# Search over pressure for a target density in Ti2Ga (P6_3/mmc)

For Ti2Ga (P6_3/mmc), we searched for the pressure at which the density equals 5.869 g/cm³ to within 0.020 g/cm³, using PBEsol as implemented in GPAW 26.7.0. The setting can take only the values 0, 2.5, 5 and 7.5 GPa, and no other values were available for the calculations.

At 2.5 GPa, the first calculation yields 5.967 g/cm³.

At this point the value is too high. It is known that pressure raises the density. Following this, we chose 0 GPa, which gives 5.859 g/cm³.

The result falls within the tolerance, which completes the search after two runs.